Goal: find the pressure at which the minimum direct gap of AlB3N4 (C2/m) is 2.726 eV, give or take 0.030 eV. The calculations are done with r2SCAN+rVV10 in VASP 6.6.1. We relaxed the structures with r2SCAN+D3(BJ) first and then ran the calculations on them. Runs can only be done at the following settings: 0, 2, 4 and 6 GPa.

The first result, at 0 GPa, is 3.396 eV. With the first run at one end of the range and its value too high, the remaining choices all lie on one side. Running 4 GPa gives 2.679 eV. We now know the target is somewhere between 0 GPa and 4 GPa. A run at 2 GPa gives 2.808 eV. Between the neighbouring settings 2 GPa and 4 GPa, the result passes 2.726 eV, but neither run is close enough to count. The best we have is 4 GPa, with 2.679 eV. If the result changed linearly between the two, the target would be reached at about 3.3 GPa.